# Finding the strain along [111] under uniaxial stress at which Al2Ir (antifluorite) reaches a target uniaxial stress

We want a uniaxial stress of −1.22 GPa for Al2Ir (antifluorite), within 0.30 GPa. The setting to change is the strain along [111] under uniaxial stress. All runs are PBEsol calculations in GPAW. The choice is limited to -2, -1, +1 and +2 %. A run at a setting in between is not possible.

The first setting is +2 %. It gives 2.60 GPa. The last run gives a value that is too high. The next setting follows from the fact that more stretching needs more tensile stress. It is −1 %, and it gives −1.36 GPa. The value matches −1.22 GPa within the tolerance, and no further run is needed. If we interpolate between the runs, we get −1.22 GPa exactly at about −0.89 %.